To find a crystal among 10 crystals of space group Fm-3m with a minimum direct gap of 6.634 eV, within 0.300 eV, the candidates were calculated one by one with PBE0@PBE, using GPAW. Prior to these calculations, r2SCAN had been used to relax the crystal structures.

For all candidates, the mean atomic mass had already been established. It is listed below.

```json
[
  {"candidate": "Cs2LiLaBr6", "mean atomic mass (u)": 89.1},
  {"candidate": "Cs2LiLaCl6", "mean atomic mass (u)": 62.4},
  {"candidate": "Rb2SnBr6", "mean atomic mass (u)": 85.5},
  {"candidate": "Cs2InAgCl6", "mean atomic mass (u)": 70.1},
  {"candidate": "K2SiF6", "mean atomic mass (u)": 24.5},
  {"candidate": "Na3YBr6", "mean atomic mass (u)": 63.7},
  {"candidate": "KInAg2F6", "mean atomic mass (u)": 48.4},
  {"candidate": "Cs2YAgCl6", "mean atomic mass (u)": 67.5},
  {"candidate": "Cs2LiLaF6", "mean atomic mass (u)": 52.6},
  {"candidate": "Cs2LiLaI6", "mean atomic mass (u)": 117.3}
]
```

In selecting candidates, I relied on the trend found earlier for crystals of space group Fm-3m: those with a higher mean atomic mass mostly showed a smaller minimum direct gap.

The calculation for Cs2LiLaI6, the first candidate, gave 5.068 eV. The result was too low. A candidate with a lower mean atomic mass was therefore chosen, Cs2LiLaBr6 at 89.1 u, and it gave 6.354 eV. With this result the crystal being looked for had been found, after two runs.